## Screening crystals of the CsCl type that contain lithium for a target density

The aim here is to find which of 9 crystals of the CsCl type that contain lithium has a density of 2.1 g/cm³ within 0.2 g/cm³, calculating the density with PET-OMAD-S in UPET 0.3.1 for one candidate at a time. For every candidate, the table below gives the mean atomic mass, which was known beforehand.

```
candidate	mean atomic mass (u)
LiI	66.9
LiLa	72.9
LiAg	57.4
LiCl	21.2
LiTl	105.7
LiMg	15.6
LiBr	43.4
SrLi	47.3
LiPd	56.7
```

The choice of candidates was guided by a trend seen earlier for crystals of the CsCl type that contain lithium: where the mean atomic mass is higher, the density is mostly higher as well.

1. The first calculation, for LiI, gives a density of 4.0 g/cm³.
2. To bring the value down, the search moves to a lower mean atomic mass and takes SrLi (47.3 u), which gives 2.2 g/cm³.

This is the crystal the search was looking for, so no further candidates were examined.